Finding the thickness of a film with (11-20) faces that gives AlBPN (P3m1) the wanted ionisation energy

We want the thickness of a film with (11-20) faces at which AlBPN (P3m1) has an ionisation energy of 5.055 eV, to within 0.020 eV. To find it we run PBE in CP2K at several settings. Calculations can be done at 6.3, 7.9, 9.5 and 11.1 Å, and at no other setting.

We start at 6.3 Å and get 5.360 eV.

Because the first run already used an extreme setting and its value was too high, the search can only move in one direction. We tried 7.9 Å next, which gives 5.281 eV.

The last step went the right way but not far enough, so we go further, to 9.5 Å. It gives 5.119 eV.

Right direction, too small a step. So we continue to 11.1 Å and get 5.057 eV.

That is within the tolerance, so the search ends here.